The runs below search for the biaxial strain in the (001) plane that gives CO2 (P4_12_12) a volume per atom of 7.56 Å³, allowing 0.02 Å³ either way. They were done with PBEsol in VASP. Within this data set, results can only be looked up at -3.6, -2.4, -1.2 and 0 %.

A first run is made at -2.4 %. It gives 7.31 Å³.

We know that stretching a crystal usually gives it more volume. With the value so far too low, the next run is placed at -1.2 %. It gives 7.44 Å³.

Drawing a straight line through the last two results puts the target near -0.1 %. The closest setting that can be used is 0 %, and it gives 7.57 Å³.

That lies close enough to the target of 7.56 Å³, so no further runs are needed.

The following table gives each of these runs in turn, in the same order as they were carried out.

```
strain (%)	volume per atom (Å³)
-2.4	7.31
-1.2	7.44
0	7.57
```